Using VASP 6.6.1 with G0W0@PBE, we screen 12 crystals of space group P3m1 one by one for a minimum direct gap of 1.39 eV within 0.10 eV. All crystal structures had been relaxed with PBEsol prior to these calculations.

For guidance, the mean atomic mass of each candidate is listed:

```
candidate	mean atomic mass (u)
NaLi5Sb2	38
Al4SbAs3	57
B2AsP	32
NaLi5As2	26
YAlInN3	45
Mg3Se2S	44
ZnCd2Te2Se	104
Al3GaB2N6	21
ScAlGaN3	31
RbLiS2	39
LaAlAsP	68
NaLi5P2	15
```

Earlier results for crystals of space group P3m1 show that a higher mean atomic mass mostly goes with a smaller minimum direct gap, which guides the choice.

We start with Mg3Se2S, whose minimum direct gap comes out as 4.23 eV.

The result exceeds the target. Next is ZnCd2Te2Se, with a higher mean atomic mass of 104 u, which yields 1.02 eV.

Since the value lies below the target, we turn to LaAlAsP, whose mean atomic mass is lower at 68 u. It gives 1.10 eV.

The value is too low. Al4SbAs3, with a lower mean atomic mass (57 u), gives 1.40 eV.

This crystal fulfils the requirement, and the search is complete after four runs.